Which strain along [110] under uniaxial stress gives ScAlN2 (P4/mmm) the longitudinal speed of sound we want?

The goal is to find the strain along [110] under uniaxial stress that brings the longitudinal speed of sound of ScAlN2 (P4/mmm) to 10.45 km/s, with a tolerance of 0.02 km/s. Each run is a PBEsol calculation in Quantum ESPRESSO. Keep in mind that runs exist for 0, +1.2, +2.4 and +3.6 % only.

The first run, at 0 %, gives 10.54 km/s. Our first run sat at the end of the range of settings, and its value came out too high. Only settings on one side remain, so we try +2.4 % next, which gives 10.34 km/s. A straight line through the last two runs reaches the target at about +1.1 %. The nearest available setting is +1.2 %, which gives 10.45 km/s. This lies within the tolerance of the target, so no further runs are needed.